### Which biaxial strain in the (0001) plane gives SiSnC2 (P3m1) the wanted in-plane stress

At which biaxial strain in the (0001) plane does the in-plane stress of SiSnC2 (P3m1) reach 7.740 GPa, within 0.800 GPa? We answer this with MACE-MPA-0 calculations in MACE. Only the settings -2.4, -1.2, +1.2 and +2.4 % are available for runs.

Starting at +1.2 %, the result is 3.886 GPa.

The value so far is too low. Since more stretching needs more tensile stress, the next setting is +2.4 %, which gives 7.362 GPa. This is within the tolerance, so the search ends.